This section asks one question. What biaxial strain in the (10-10) plane gives TaC (P-62m) a mean nearest-neighbour distance of 2.1405 Å, within 0.0010 Å? Runs with r2SCAN in VASP 6.6.1 settle it. We can compute results at -3, -2, -1 and 0 %, and at no other setting.

We start at 0 %. The result is 2.1638 Å. A value that is too high calls for a change of setting. Since stretching a crystal usually moves its atoms apart, the change went toward −2 %. This gave 2.1484 Å. The last two runs suggest, on a straight line, about −3.0 %. So the next run is at −3 %, the nearest setting. It gives 2.1401 Å. The result lies within the tolerance. No further runs are needed.